**Finding the strain along [11-20] under uniaxial stress that gives MgTe (P6_3mc) a chosen minimum direct gap**

Here we look for the strain along [11-20] under uniaxial stress at which the minimum direct gap of MgTe (P6_3mc) equals 2.26 eV, within 0.01 eV, based on PBEsol calculations in FLEUR. Runs are available only at the following settings: 0, +1, +2 and +3 %.

Starting at 0 %, the calculation gives 2.36 eV.

A first run at the edge of the range gave too high a value. There is nothing further out to try, so the search moves inward to +1 %, which yields 2.33 eV.

From a straight line through the two latest results, the target should be reached at roughly +3.3 %. At +3 %, the nearest setting available, the result is 2.26 eV.

That is within the tolerance of the target, so the search ends after three runs in total.